Finding the share of Ca replaced by Zn at which CaTe (NiAs type) reaches a target density

Using r2SCAN+SOC in the unnamed plane-wave code, we searched for the share of Ca replaced by Zn at which the density of CaTe (NiAs type) equalled 6.243 g/cm³ within 0.100 g/cm³. Calculations were limited to the settings 0, 33.3, 50, 83.3 and 100 %.

We began at 100 % and obtained 6.752 g/cm³. With the first run at the end of the available range and its result too high, every remaining candidate lay on one side. We took 83.3 % next and obtained 6.204 g/cm³. This was within the tolerance of the target, and the search ended after two runs.